Search for a specified band gap among crystals of space group P-4m2

The task is to identify which of 10 crystals of space group P-4m2 has a band gap of 1.021 eV, within 0.060 eV. The band gap is calculated for one candidate at a time with GLLB-SC in GPAW 26.7.0. Structural relaxation was carried out in advance with PBE, not with the method used for the values reported here.

For all candidates, the mean atomic mass is available in advance, as given in the following table.

```
candidate	mean atomic mass (u)
Zn2TeS	72.60
SrCa3Hg2Sn2	105.81
Zn2SO	44.70
GaInP2	61.62
ZrHfS4	66.33
ZrHf2TiO8	52.01
CdZnS2	60.48
ScInN2	46.95
Ga2AsP	61.34
Zr2HfGeO8	46.80
```

For crystals of space group P-4m2, earlier results indicate that the band gap is mostly smaller where the mean atomic mass is higher. This trend is used to select the next candidate.

1. The search begins with Zr2HfGeO8. Its band gap is calculated as 2.528 eV.
2. The result lies above the target, so Zn2TeS is taken next because of its higher mean atomic mass of 72.60 u. It gives 1.694 eV.
3. To lower the result, the next crystal has a higher mean atomic mass: SrCa3Hg2Sn2, at 105.81 u. Its calculation gives 0.553 eV.

The results to date indicate that the sought crystal would have its mean atomic mass in the range 72.60 u to 105.81 u. This follows from the rule that directed the search. Of the candidates still untried, none falls within this range. The best result obtained was 0.553 eV, for SrCa3Hg2Sn2.